### Finding the biaxial strain in the (001) plane that gives Na4CuPdF8 (P-1) the wanted density

The task is to find out at which biaxial strain in the (001) plane the density of Na4CuPdF8 (P-1) equals 3.79 g/cm³, within 0.01 g/cm³, using calculations with MACE-MPA-0+D3(BJ) in MACE 0.3.16. The available settings are -1.2, 0, +1.2 and +2.4 %, and runs can only be done at these values.

We start at -1.2 % and get 3.84 g/cm³. Our result is too high, so we need to move the setting. We know that stretching a crystal usually lowers its density. That points us to 0 %, which gives 3.79 g/cm³. We have hit the target of 3.79 g/cm³ closely enough, so no more runs are needed. In total the search took two runs.